## Reaching a target mean nearest-neighbour distance in GaInCu2Se4 (I-4) by adjusting the biaxial strain in the (001) plane

For GaInCu2Se4 (I-4), the aim is a mean nearest-neighbour distance of 2.426 Å, within 0.001 Å. The biaxial strain in the (001) plane is varied, and each setting is calculated with PBEsol in the unnamed plane-wave code. No settings other than -2.4, -1.2, 0, +1.2 and +2.4 % can be run.

The first setting tried is -1.2 %. It gives 2.414 Å.

So far the value is too low. The relevant fact is that stretching a crystal usually moves its atoms apart. Accordingly, 0 % is tried next. Its result is 2.420 Å.

A linear estimate based on the two most recent runs gives about +1.2 %. The nearest setting available is +1.2 %, and the result there is 2.426 Å.

The target of 2.426 Å is thus met within the tolerance. The search ends after three runs.